The task is to find the share of Te replaced by Se that brings the band gap of AlAgTe2 (I-42d) to 2.53 eV, within 0.04 eV. Each run is a DD-r2SCANH calculation in VASP. These calculations use structures that were relaxed with HSE06. Runs are available only at 0, 50, 75 and 100 %.

We begin at 0 %. The result is 2.26 eV. The first run used an extreme setting. Its value is too low. Only settings on one side remain. The next run uses 75 %. It gives 2.43 eV. The last step helped but fell short. Going on to 100 % gives 2.61 eV. The target, 2.53 eV, falls between the results for 75 % and 100 %. These two settings are neighbours. Neither run comes within the tolerance. 100 % is closest, with 2.61 eV. Linear interpolation puts the target at about 89 %.